Using PBEsol in FLEUR, we searched for the thickness of a film with (001) faces at which Rh (fcc) has a density of states near the Fermi level of 1.35 states/eV per atom, within 0.03 states/eV per atom. Only 3.8, 9.5, 15.2 and 20.9 Å are available as settings for the runs.

We started at 9.5 Å. This gives 1.49 states/eV per atom. Too high. The next run, at 15.2 Å, shows which way to go: it gives 1.45 states/eV per atom. We went further in the same direction, to 20.9 Å. This gives 1.37 states/eV per atom. The target is reached at 20.9 Å, with 1.37 states/eV per atom. In total we made three runs.

The table summarizes the runs described above in chronological order.

\begin{tabular}{lr}
\hline
thickness (Å) & DOS within 0.2 eV of the Fermi level (states/eV per atom) \\
\hline
9.5 & 1.49 \\
15.2 & 1.45 \\
20.9 & 1.37 \\
\hline
\end{tabular}